Search of crystals of three elements for a given band gap

Search across 11 crystals of three elements. Target band gap: 3.68 eV ± 0.20 eV. Each candidate is run with HSE03 in VASP. Before this step, each structure was relaxed with PBE. Mean atomic mass, already available, per candidate:

\begin{tabular}{lrr}
\hline
candidate & structure & mean atomic mass (u) \\
\hline
NaNO3 & R-3c & 17.00 \\
BaTiO3 & P4mm & 46.64 \\
Na2SiO3 & Cmc2\_1 & 20.34 \\
SiGeO4 & P2/c & 27.45 \\
GaIn3As4 & P-43m & 89.23 \\
Pb5TeS4 & R-3m & 129.18 \\
GaAlN2 & Pmn2\_1 & 31.18 \\
SnPbO3 & Amm2 & 74.78 \\
ZrRuN2 & R-3m & 55.08 \\
HfTiN2 & P4/mmm & 63.59 \\
ScAuGe & half-Heusler & 104.85 \\
\hline
\end{tabular}

The choice follows a trend seen before in crystals of three elements. A higher mean atomic mass there mostly means a smaller band gap. Starting with HfTiN2, the band gap comes out as 0.00 eV. Result too low. Next candidate NaNO3, mean atomic mass 17.00 u, lower than before. Result 4.69 eV. The last two points, joined by a straight line, reach the target at mean atomic mass ≈ 27.03 u. Next SiGeO4 (27.45 u): 4.47 eV. The result is above target, so BaTiO3, with a higher mean atomic mass of 46.64 u, is next. It gives 2.96 eV. From a linear estimate, the target lies at a mean atomic mass of about 37.49 u. GaAlN2 has 31.18 u and yields 3.59 eV. Target met. This crystal ends the search after five runs.